The task is to find which of 10 crystals of space group P-4m2 has an effective hole mass of 1.11 mₑ, within 0.04 mₑ. The effective hole mass is calculated for one candidate at a time with LDA in CP2K 2026.2. Values of minimum direct gap for each candidate, from earlier calculations, are listed below.

\begin{tabular}{lr}
\hline
candidate & minimum direct gap (eV) \\
\hline
GaInAsP & 0.320 \\
CsKMgTe2 & 1.422 \\
ZrTiCo2Bi2 & 1.072 \\
Al2SbAs & 0.808 \\
Ga3InP4 & 1.235 \\
Si11Ge & 0.589 \\
CaZnO2 & 1.966 \\
InBN2 & 0.933 \\
Al6AsP5 & 1.389 \\
Si14GeSn & 0.296 \\
\hline
\end{tabular}

For crystals of space group P-4m2, earlier results indicate that a larger minimum direct gap mostly goes with a larger effective hole mass. The next candidate is chosen on this basis.

For Al2SbAs, the first candidate, the calculated effective hole mass is 0.20 mₑ. The result falls short of the target. The next candidate has a larger minimum direct gap: Ga3InP4 (1.235 eV), which gives 0.18 mₑ. With Ga3InP4 the deviation increased, against the expected trend. The minimum direct gap alone does not account for the result, so further runs follow. Since the value is below the target, CsKMgTe2 is chosen next for its larger minimum direct gap of 1.422 eV. It yields 1.09 mₑ. This meets the target of 1.11 mₑ, so the search ends with this crystal after three runs.